For ScPbPBr2 (P-6m2), the pressure is varied until the mean nearest-neighbour distance is within 0.0050 Å of 2.8505 Å. All runs use rVV10 in the unnamed code. Calculations are available only at 0, 1.5, 3 and 4.5 GPa.

Run 1: 0 GPa, result 2.8597 Å.

Value so far: too high. Physically, pressure usually brings the atoms closer together. The search therefore moves to 1.5 GPa, with the result 2.8359 Å.

The search ends without a match. The target 2.8505 Å lies between the results for the adjacent settings 0 GPa and 1.5 GPa, and both are outside the tolerance. 0 GPa comes closest (2.8597 Å). A straight line between the two results gives about 0.6 GPa.